**NaLi3H4 (Pmmm) and biaxial strain in the (100) plane: a step-by-step search for a wanted minimum direct gap**

Here we search for the biaxial strain in the (100) plane that brings the minimum direct gap of NaLi3H4 (Pmmm) to 5.54 eV, to within 0.01 eV. Each trial is a calculation with G0W0@PBE in VASP. The structures used here were not relaxed with the same method but had been relaxed beforehand with PBE. Only -1.5, -0.75, 0, +0.75 and +1.5 % are available as settings for the runs, and any answer must be chosen from among them.

A first run at 0 % gives us 5.50 eV. So far the result is too low. With only one point we do not know which way the setting should move, so a second run at +0.75 % follows, giving 5.47 eV.

A linear estimate from the last two runs points to roughly -1.00 %. The nearest setting we can use is -0.75 %, which gives 5.51 eV. From a linear estimate based on the latest two runs, the target should be reached at about -1.88 %. We choose -1.5 % as the nearest setting and obtain 5.54 eV. The result lies within the tolerance, which means the search is finished. Reaching 5.54 eV took four runs.